# Tuning the change in volume per atom of BaTi2PbO6 (Fm-3m) by pressure

The aim is to find the pressure at which the change in volume per atom of BaTi2PbO6 (Fm-3m) reaches -1.9 %, within 0.3 %. Calculations with PET-MAD-S 1.6 in UPET 0.3.1 are used to answer this. Calculations are available only at 4, 8, 12 and 16 GPa, so the question can be answered only for these settings.

Starting at 8 GPa, the calculation returns -4.0 %. Too low a value after one run leaves the direction open, so 12 GPa is tried next and gives -5.7 %. A linear estimate based on the last two results gives about 3.1 GPa. At 4 GPa, the nearest available setting, the value is -2.1 %. Since the target of -1.9 % is met within the tolerance, the search stops here.